Candidates from a set of 10 crystals of space group P-6m2 that contain zirconium are calculated in turn, with PET-OMat-S in UPET, until one has an elastic constant C11 within 10.0 GPa of 65.5 GPa.

The mean nearest-neighbour distance of each candidate is known from earlier calculations and is listed below.

\begin{tabular}{lr}
\hline
candidate & mean nearest-neighbour distance (Å) \\
\hline
ZrWSi2 & 2.4868 \\
Zr2Nb3N5 & 2.2578 \\
LiZr4AlC2 & 2.5131 \\
BaLu2Zr & 3.3120 \\
ZrWB4 & 1.9796 \\
ZrNbC2 & 2.3155 \\
ZrVC2 & 2.1373 \\
Zr3W2N5 & 2.2218 \\
Zr4AlInC2 & 2.5058 \\
ScZrInC & 2.5258 \\
\hline
\end{tabular}

In earlier results for crystals of space group P-6m2 that contain zirconium, the mean nearest-neighbour distance and the elastic constant C11 mostly move in opposite directions: a larger mean nearest-neighbour distance comes with a lower elastic constant C11. The search uses this.

The search starts with Zr4AlInC2, which gives 228.1 GPa. To bring the value down, a candidate with a larger mean nearest-neighbour distance is taken: ScZrInC, at 2.5258 Å. The result is 189.3 GPa. The result exceeds the target. The next candidate should have a larger mean nearest-neighbour distance, and BaLu2Zr, at 3.3120 Å, is chosen. It yields 60.8 GPa. The result matches the target of 65.5 GPa within the tolerance. This crystal is the one looked for.